Runs with PBE in VASP search for the pressure that brings the maximum zone-centre phonon frequency without LO shift of AlRu (CsCl type) to 323.3 cm⁻¹, within 1.0 cm⁻¹. Runs are possible only at 0, 2.5, 5 and 10 GPa.

Run one: 0 GPa, giving 309.2 cm⁻¹. Already at an end of the range, the first run gave a value that is too low. That leaves settings on one side only. Next is 2.5 GPa, which gives 316.7 cm⁻¹. The last two results, joined by a straight line, point to about 4.7 GPa. At 5 GPa, the closest setting, the value is 323.8 cm⁻¹. That meets the target: 5 GPa, with 323.8 cm⁻¹, after three runs.